### Strain along [0001] under uniaxial stress as a control on the density of CoSe (NiAs type)

For CoSe (NiAs type), the question is which strain along [0001] under uniaxial stress yields a density of 8.02 g/cm³ within 0.01 g/cm³. Calculations with r2SCAN, carried out in the unnamed plane-wave code, provide the answer. It should be kept in mind that the calculations were restricted to -3.6, -2.4, -1.2 and 0 %.

A first calculation at 0 % gives a value of 7.96 g/cm³. The current value is too low, and the physics offers a clear guide here: stretching a crystal usually lowers its density. Following this, the search turns to -2.4 %, where the value is 8.02 g/cm³. The run at -2.4 % gives 8.02 g/cm³, which meets the target of 8.02 g/cm³. In total, two runs were needed.